Matching a target density of states near the Fermi level within films that contain zirconium

Using PBEsol in GPAW, we calculate the density of states near the Fermi level of 11 films that contain zirconium one by one until one reaches 0.46 states/eV per atom within 0.04 states/eV per atom. The following table collects the mean nearest-neighbour distance of the candidates, taken from earlier calculations.

<table>
<tr><th>candidate</th><th>crystal structure</th><th>film</th><th>mean nearest-neighbour distance (Å)</th></tr>
<tr><td>ZrTiSi2(100)</td><td>Pmn2_1</td><td>5.5 Å</td><td>2.487</td></tr>
<tr><td>Zr3Hf(0001)</td><td>P6_3/mmc</td><td>10.2 Å</td><td>3.008</td></tr>
<tr><td>ZrTaC2(11-20)</td><td>R-3m</td><td>6.4 Å</td><td>2.118</td></tr>
<tr><td>ZrHf2C3(010)</td><td>Immm</td><td>9.3 Å</td><td>2.266</td></tr>
<tr><td>ZrHfCo4Si4(010)</td><td>C2/m</td><td>7.4 Å</td><td>2.322</td></tr>
<tr><td>ZrCo2Si2(100)</td><td>I4/mmm</td><td>7.4 Å</td><td>2.327</td></tr>
<tr><td>ZrAgGe(001)</td><td>I4/mmm</td><td>14.3 Å</td><td>2.732</td></tr>
<tr><td>Zr3Ga2(100)</td><td>P4/mbm</td><td>10.9 Å</td><td>2.711</td></tr>
<tr><td>ZrP2(010)</td><td>Pnma</td><td>7.0 Å</td><td>2.437</td></tr>
<tr><td>Zr5Co2Ru3(110)</td><td>–</td><td>11 Å, Co at the surface</td><td>2.677</td></tr>
<tr><td>Zr3Ru2WSi3(010)</td><td>Amm2</td><td>11.8 Å</td><td>2.554</td></tr>
</table>

Earlier results for films that contain zirconium show that those with a larger mean nearest-neighbour distance mostly have a higher density of states near the Fermi level. This guides the choice of candidates.

For ZrCo2Si2(100), the first candidate, we obtain a density of states near the Fermi level of 1.01 states/eV per atom. The result exceeds the target. We therefore pick ZrTaC2(11-20), whose mean nearest-neighbour distance is smaller at 2.118 Å, and obtain 0.44 states/eV per atom. That matches the target of 0.46 states/eV per atom, and the search stops after two runs.